Using SIESTA at the PBEsol level, I search for the pressure that brings the mean nearest-neighbour distance of B2SbAs (P-4m2) to 2.134 Å, with a tolerance of 0.003 Å. Calculations were feasible at 0, 4, 8 and 12 GPa and at no other setting.

I begin at 0 GPa, where I find 2.156 Å. At this point my result was too high. It is known that pressure usually brings the atoms closer together, so the next setting I chose was 8 GPa, and it yielded 2.112 Å.

Drawing a straight line through the two most recent results, I place the target at about 4.0 GPa. The calculation at 4 GPa, the closest setting available, yields 2.132 Å. The run at 4 GPa gives 2.132 Å and thus meets the target. In total, I needed three runs.